## A search over the biaxial strain in the (0001) plane for a wanted band gap of GaAlN2 (P3m1)

The aim of this experiment is to find the biaxial strain in the (0001) plane at which GaAlN2 (P3m1) has a band gap of 4.64 eV, with a tolerance of 0.01 eV. The runs use GLLB-SC in GPAW. The structures used here had been relaxed beforehand with a different method, PBEsol. Within this protocol, a run can be made at each of -1, -0.5, 0, +0.5 and +1 %, and at no setting outside this list.

At 0 %, the starting point, the calculation gives 4.58 eV. The result falls short of the target. With only one run the direction is unclear, so -1 % is tried as a second point and gives 4.64 eV. With this the target of 4.64 eV is met within the tolerance, and the search is complete.